Calculations in UPET with PET-MAD-S 1.6 give the maximum zone-centre phonon frequency without LO shift of one candidate at a time. The search covers 9 crystals of four elements. The target is 345.9 cm⁻¹, within 20.0 cm⁻¹.

We start from earlier calculations. They give the following mean nearest-neighbour distance for the candidates.

```
candidate           mean nearest-neighbour distance (Å)
ZrHfPdSi (Pm)                                    2.6504
Al4SbAs2P (P3m1)                                 2.4613
Hf5Ge3PbC3 (P3m1)                                2.3481
Cs2Rb2PBr (R-3m)                                 3.4825
MgBe4Se4S (Imm2)                                 2.2458
YScBN3 (P3m1)                                    2.1453
ZnCu2GeSe4 (I-42m)                               2.4091
ZrNbRuC (P-6m2)                                  2.3668
ZrHfGe2S8 (P422)                                 2.3358
```

Earlier results for crystals of four elements show a trend. Those with a larger mean nearest-neighbour distance mostly have a lower maximum zone-centre phonon frequency without LO shift. This guides the choice.

1. Candidate one is MgBe4Se4S. Its calculated maximum zone-centre phonon frequency without LO shift is 593.2 cm⁻¹.
2. Above target, so the search turns to a larger mean nearest-neighbour distance. ZrHfPdSi has 2.6504 Å and gives 367.7 cm⁻¹.
3. That is too high. So a crystal with a larger mean nearest-neighbour distance comes next: Cs2Rb2PBr, whose mean nearest-neighbour distance is 3.4825 Å. It gives 178.1 cm⁻¹.

The search ends here without a match. From the results so far and the rule behind the search, the wanted crystal should have a mean nearest-neighbour distance between 2.6504 Å and 3.4825 Å. None of the untried candidates falls in that range. The closest result came from ZrHfPdSi, at 367.7 cm⁻¹.